At which strain along the line at right angles to a shortest lattice vector under uniaxial stress does the electron affinity of In2SeS (single layer) reach 3.83 eV, within 0.01 eV? We answer this with PBE0@PBE calculations in GPAW 26.7.0. All structures had first been relaxed with a separate method, PBEsol. Keep in mind that runs can be done at 0, +1, +2 and +4 % and nowhere in between.

The search begins at 0 %, which gives 3.73 eV.

The first result, taken at an end of the range, was too low. That leaves settings on one side only, so we go on with +2 %, which yields 3.83 eV.

This meets the target within the tolerance, and the search ends.